Our task is to find the strain along [100] under uniaxial stress that brings the volume per atom of MgZn2O3 (Cm) to 11.80 Å³, within 0.01 Å³. Each trial is a calculation with rigid-ion Morse, run in LAMMPS. Runs can only be made at 0, +0.8, +1.6 and +2.4 %.

At 0 %, the starting point, the value comes out as 11.77 Å³. Here the result is too low. Since stretching a crystal usually gives it more volume, we can tell where to look rather than guess. The next run uses +1.6 %, and it yields 11.83 Å³.

Following the straight line through the last two runs leads to about +0.80 %. So the next run is at +0.8 %, which yields 11.80 Å³. We are now within the tolerance, and the search is complete.